Which biaxial strain in the (0001) plane brings the mean nearest-neighbour distance of AlBAsN (P-6m2) to 1.8995 Å? We accept results within 0.0010 Å. Each run is done with VASP at the PBE+D3(BJ) level. The list of possible settings is fixed: -0.5, 0, +0.5 and +1 %. Runs at other settings are not possible.

Starting point: -0.5 %. This gives 1.8708 Å. The last result is too low. The relevant physics is that stretching a crystal usually moves its atoms apart. +0.5 % lies on the side this suggests. Its result is 1.8896 Å. A straight line through the last two runs reaches the target at about +1.03 %. The nearest available setting is +1 %, which gives 1.8990 Å. This value is close enough to the target of 1.8995 Å. The search took three runs.

The runs above are summed up in the next table. Rows follow the order of the runs.

| strain (%) | mean nearest-neighbour distance (Å) |
|---|---|
| -0.5 | 1.8708 |
| 0.5 | 1.8896 |
| 1 | 1.8990 |